We determine the biaxial strain in the (001) plane at which the mean nearest-neighbour distance of ZrO2 (Pca2_1) reaches 2.0766 Å within 0.0010 Å, using PBEsol calculations in Quantum ESPRESSO. Calculations are available only at the following settings: -2, -1, 0, +1 and +2 %.

The first setting, −2 %, yields 2.0500 Å. The result so far is too low. Given that stretching a crystal usually moves its atoms apart, 0 % is chosen next and yields 2.0659 Å. From a straight line through the last two runs, the target lies at about +1.3 %. The run at +1 %, the closest available setting, gives 2.0729 Å. Proceeding in the same direction to +2 % gives 2.0762 Å. With this result inside the tolerance, the search concludes after four runs.